**Search for a target effective electron mass among crystals that contain phosphorus**

Among 11 crystals that contain phosphorus, a crystal with an effective electron mass of 0.37 mₑ, within 0.09 mₑ, is sought. Candidates are calculated one after another with rev-vdW-DF2, using VASP.

The following table gives, for each candidate, the minimum direct gap taken from earlier calculations.

```
candidate  structure  minimum direct gap (eV)
Al4B4PN7        Pmm2                     1.64
AlGePS          P3m1                     1.48
AlB3P2N2        P3m1                     0.69
MnPO3           C2/m                     2.18
PF5         P6_3/mmc                     7.10
InPO3            R3m                     1.10
WSiP2O8           Pm                     1.29
Al3B3PN5          Cm                     1.65
GeSnPCl       Pmn2_1                     1.22
NaPO3            R3m                     3.04
GePSe3          C2/m                     0.83
```

The choice of the next candidate is guided by earlier results for crystals that contain phosphorus, in which a larger minimum direct gap is mostly accompanied by a larger effective electron mass. The first candidate is GePSe3, with a calculated effective electron mass of 0.20 mₑ. To bring the result up, a candidate with a larger minimum direct gap is needed. The next calculation is for GeSnPCl, with a minimum direct gap of 1.22 eV, and gives 0.45 mₑ. The result matches the target of 0.37 mₑ within the tolerance, so this crystal is the one sought, found after two runs.